### Which of the crystals that contain antimony has the maximum zone-centre phonon frequency without LO shift I am after

Using LDA in CP2K 2026.2, I compute the maximum zone-centre phonon frequency without LO shift of one candidate after another among 12 crystals that contain antimony until one is at 573 cm⁻¹ to within 20 cm⁻¹.

Earlier calculations give the following mean nearest-neighbour distances for the candidates:

\begin{tabular}{lrr}
\hline
candidate & structure & mean nearest-neighbour distance (Å) \\
\hline
Al4SbAsP2 & Pmm2 & 2.415 \\
Ge2Sb2Se5 & P-3m1 & 2.767 \\
GaSbTeSe2 & R3m & 2.744 \\
Al4SbAs3 & Pmm2 & 2.465 \\
Al3Sb2As & Imm2 & 2.513 \\
ScBSb2 & P3m1 & 2.382 \\
BSbN2 & P-3m1 & 1.829 \\
InAlSb2 & P-4m2 & 2.689 \\
ZrTiCo2Sb2 & P-4m2 & 2.540 \\
NiSbTe4 & P2/m & 2.682 \\
GaIn2Sb2P & I-4m2 & 2.600 \\
GaSb & P4/mmm & 3.166 \\
\hline
\end{tabular}

Previous results for crystals that contain antimony link a larger mean nearest-neighbour distance with a lower maximum zone-centre phonon frequency without LO shift in most cases, and I choose the next candidate with that in mind.

First run: GaSb, with a maximum zone-centre phonon frequency without LO shift of 97 cm⁻¹. To bring the value up I chose ScBSb2, whose mean nearest-neighbour distance of 2.382 Å is smaller. Its result is 571 cm⁻¹. That matches 573 cm⁻¹ within tolerance, so I have my crystal.